Selecting from crystals that contain scandium by their Debye temperatures

This section searches 11 crystals that contain scandium for one with a Debye temperature of 354 K, to within 30 K. Candidates are calculated one at a time with PBEsol in VASP. The mean nearest-neighbour distance of each candidate, known from earlier calculations, is listed in the table below.

```
candidate	mean nearest-neighbour distance (Å)
Sc2AlGa3N6 (P2/m)	2.12
ScPb3Se4 (Pm-3m)	2.98
Sc2SiSnO7 (Cm)	1.82
ScAgSn (half-Heusler)	2.78
LaScO3 (cubic perovskite)	2.18
ScAl2InN4 (P4/mmm)	2.14
Sc2AlN3 (I4/mmm)	2.09
Sc3SnN (Pm-3m)	2.39
Sc2AlN3 (C2/c)	2.12
ScNi2Sn (Heusler)	2.67
ScN (rock salt)	2.24
```

Earlier results for crystals that contain scandium indicate that a larger mean nearest-neighbour distance mostly goes together with a lower Debye temperature. The choice of candidates was based on this.

The first candidate is LaScO3, and its Debye temperature comes out as 568 K. This is too high, so a crystal with a larger mean nearest-neighbour distance is tried next: Sc3SnN, whose mean nearest-neighbour distance is 2.39 Å. It gives 512 K. By a linear estimate from the last two runs, the target lies at a mean nearest-neighbour distance of about 2.98 Å. The calculation for the nearest remaining candidate, ScPb3Se4 with 2.98 Å, gives 198 K. A straight line through the last two results puts the target at a mean nearest-neighbour distance of about 2.69 Å. Of the remaining candidates, ScNi2Sn comes nearest, with 2.67 Å, and it gives 367 K. This value meets the target within the tolerance, so this crystal is the one being looked for.